**The band gap of BeSe (zinc blende) as a function of the volume per atom**

To find out at which volume per atom the band gap of BeSe (zinc blende) equals 3.46 eV to within 0.01 eV, a series of HSE06 calculations was run in VASP. Only the settings 16.29, 16.863, 17.193 and 17.194 Å³ were available for the runs.

The search begins at 17.194 Å³, where the result is 3.51 eV.

Run one used an end setting and came out too high. That leaves settings on one side only. Next is 17.193 Å³, which gives 3.50 eV.

The previous step went the right way without getting far enough, and so the next run at 16.863 Å³, further on, gives 3.45 eV.

Since this result lies within the tolerance, the search was complete after three runs.

Interpolation between the runs places exactly 3.46 eV at roughly 16.9290 Å³.